Screening crystals that contain strontium by shear modulus

The question: which of 10 crystals that contain strontium has a shear modulus of 99.5 GPa, within 0.9 GPa? The shear modulus is calculated with r2SCAN+D3(BJ) in the unnamed plane-wave code, one candidate at a time. Previous calculations already give one property for each candidate. That property is the mean nearest-neighbour distance. The table shows it.

| candidate | structure | mean nearest-neighbour distance (Å) |
|---|---|---|
| BaSrHfTiO6 | Pmm2 | 2.11 |
| SrCaSbI | P4/mmm | 3.18 |
| SrZnSO | Cmcm | 2.23 |
| Sr3LiSbO6 | R-3c | 2.14 |
| BaSrZn2S2O2 | Amm2 | 2.25 |
| SrCa2F6 | I4/mmm | 2.38 |
| SrZrTeO2 | P4/mmm | 2.46 |
| Sr3LiNbO6 | R-3c | 2.15 |
| Sr6GaN5 | P6_3/mcm | 2.35 |
| Sr3LiTaO6 | R-3c | 2.15 |

Earlier results for crystals that contain strontium show a trend. Those with a larger mean nearest-neighbour distance mostly have a lower shear modulus. We use this to guide the choice.

The first candidate is SrCa2F6. Its shear modulus comes out as 40.7 GPa. The last result is too low. So the next candidate has a smaller mean nearest-neighbour distance: BaSrHfTiO6, at 2.11 Å. It gives 100.1 GPa. BaSrHfTiO6 meets the target, with 100.1 GPa. The search took two runs.